ZrTi3Si4 (Pm): search over biaxial strain in the (001) plane for a target volume per atom

Target for ZrTi3Si4 (Pm): a volume per atom of 15.131 Å³, within 0.020 Å³. I change the biaxial strain in the (001) plane and calculate each setting with PBEsol in VASP 6.6.1. The settings open to me are -0.75, 0, +0.75 and +1.5 %, and nothing else.

The first run, at +0.75 %, gives 15.392 Å³. The current value is too high, and stretching a crystal usually gives it more volume. That points me to 0 %, which came out at 15.261 Å³. The last two runs, joined by a straight line, point to about -0.74 %. The closest I can take is -0.75 %, which gives 15.133 Å³. Good enough: the result is within tolerance, and I made three runs in total.